Among 12 crystals of two elements, we are looking for one with a density of 3.9 g/cm³, within 0.1 g/cm³. We compute the density for one crystal after another, using Tersoff in LAMMPS 22 Jul 2025.

We don't have to calculate the mean atomic mass. It is already known for all candidates:

```
candidate    structure  mean atomic mass (u)
Si5Ge             Imm2                  35.5
Si4Ge             R-3m                  37.0
SiGe3           P2_1/m                  61.5
ZnO        zinc blende                  40.7
SiGe              Pnma                  50.4
SiGe        I2_12_12_1                  50.4
Si13Ge3             Cm                  36.4
Si2Ge3             R3m                  54.8
SiC               Pnnm                  20.0
SiGe2         I4_1/amd                  57.8
SiGe2             Imm2                  57.8
Si2Ge            P-3m1                  42.9
```

Earlier results give a useful rule for crystals of two elements: where the mean atomic mass is higher, the density is mostly higher as well. We let this guide the choice.

The first candidate is Si13Ge3, which gives 3.0 g/cm³.

With the value below the target, SiGe (Pnma) is tried next for its higher mean atomic mass of 50.4 u. The result is 3.9 g/cm³.

This is the crystal we were looking for, so the search ends here.